# Crystals that contain antimony: selection by mean nearest-neighbour distance

The aim is to find, among 11 crystals that contain antimony, one with a mean nearest-neighbour distance of 2.75 Å to within 0.02 Å. Candidates are calculated one after another using PET-OMAD-S+D3(BJ) in UPET. For all candidates, the mean atomic mass is known already, as listed here.

```
candidate,structure,mean atomic mass (u)
Al2GaIn3Sb6,Cm,99.9
IrSbTe,Pca2_1,147.2
Ga2InSb3,I-4m2,103.3
In5SbAs4,R3m,99.6
CuSbS2,Pnma,62.4
AlGaInSb3,Cm,96.1
AlIn2Sb2As,Imm2,95.8
Sb2TeSeS,R3m,96.4
In4SbAs2P,P-42m,95.2
Al2In4B2Sb3As5,C2,79.7
SnPbSb2,R3m,142.4
```

Guided by earlier results for crystals that contain antimony, in which a higher mean atomic mass mostly came with a larger mean nearest-neighbour distance, the search picks its candidates accordingly.

As a starting point, AlGaInSb3 is calculated, giving a mean nearest-neighbour distance of 2.65 Å. This is too low, so a crystal with a higher mean atomic mass comes next: Ga2InSb3, whose mean atomic mass is 103.3 u. It gives 2.65 Å. Too low a result leads to SnPbSb2, a candidate with a higher mean atomic mass (142.4 u). The calculation gives 2.84 Å. The search ended without a match. Based on the results gathered and the rule that guided the search, the wanted crystal was expected to have a mean atomic mass between 103.3 u and 142.4 u, yet none of the untried candidates fell within that range. The closest result was that of SnPbSb2, at 2.84 Å.